## Searching crystals of space group P3m1 that contain sulfur for a desired minimum direct gap

Our target is a minimum direct gap of 1.97 eV, within 0.06 eV, among 11 crystals of space group P3m1 that contain sulfur. Candidates are calculated one at a time with HSE06 in VASP 6.6.1. The crystal structures had been relaxed with PBE before these calculations. Below, the candidates are listed together with their known mean atomic mass.

```
candidate     mean atomic mass (u)
Zn3HgSeS3                     71.5
KLiSO                         23.5
Zn3Hg5SeS7                    93.9
Zn4TeSeS2                     66.5
Be2HgTe2S                     84.3
BeCdSeS                       58.1
Cd3HgSe2S2                    95.0
Mg2HgTe2S                     89.4
Mg2TeS                        52.1
ZnBe2Cd3Se5S                  70.6
Cd4TeSeS2                     90.0
```

Among crystals of space group P3m1 that contain sulfur, a higher mean atomic mass has mostly gone together with a smaller minimum direct gap in earlier results. This trend guides which candidate we try next.

1. Calculating Mg2HgTe2S first, we find a minimum direct gap of 0.98 eV.
2. The result falls short of the target, which points to a lower mean atomic mass. We therefore take Mg2TeS (52.1 u) and obtain 2.32 eV.
3. The last two results, joined by a straight line, suggest a mean atomic mass of about 61.8 u. Among the remaining crystals, BeCdSeS with 58.1 u is closest. Its result is 1.96 eV.

That result lies within the tolerance, which makes this crystal the one sought. The search took three runs in total.